The task is to find which of 14 crystals that contain niobium has a formation energy of -0.9127 eV/atom, within 0.1000 eV/atom. The formation energy is calculated for one candidate at a time, with r2SCAN in VASP. Earlier calculations supply the mean nearest-neighbour distance. The table gives it for every candidate.

```
candidate          mean nearest-neighbour distance (Å)
Nb3W3C5 (Cm)                                    2.1134
Sr2NbAlO6 (Fm-3m)                               2.0873
TaNb3P4 (Pmm2)                                  2.5369
Nb3W (R-3m)                                     2.8203
HfTi3NbN5 (I4mm)                                2.1245
TaNb3VN5 (R3m)                                  2.1562
Ba3ZrNb2O9 (Cmmm)                               2.2211
NbSiO4 (P2)                                     1.6877
NbW7 (P-4m2)                                    2.6109
Nb2W3 (Fmmm)                                    2.7524
HfNb2N3 (P2/m)                                  2.1987
Nb3AlN4 (Pm-3m)                                 2.1997
TaNbCN (Pmm2)                                   2.2423
Ta3NbP4 (P3m1)                                  2.4057
```

Earlier results cover crystals that contain niobium. In them, a higher formation energy usually accompanies a larger mean nearest-neighbour distance. That trend guides which candidate comes next.

The opening candidate is Nb3W, with a result of -0.0187 eV/atom.

The result is too high. Next comes NbW7, with a smaller mean nearest-neighbour distance of 2.6109 Å. Its value is 0.0894 eV/atom.

Against the rule of thumb, NbW7 moved the value away from the target. The mean nearest-neighbour distance does not settle everything. The search carries on. Since the value is too high, the next choice is Ta3NbP4, whose mean nearest-neighbour distance of 2.4057 Å is smaller. It yields -0.1823 eV/atom.

Too high. The next pick is Nb3AlN4, whose mean nearest-neighbour distance is smaller, at 2.1997 Å. The result is -0.8745 eV/atom.

It matches the target of -0.9127 eV/atom. The search stops after four runs.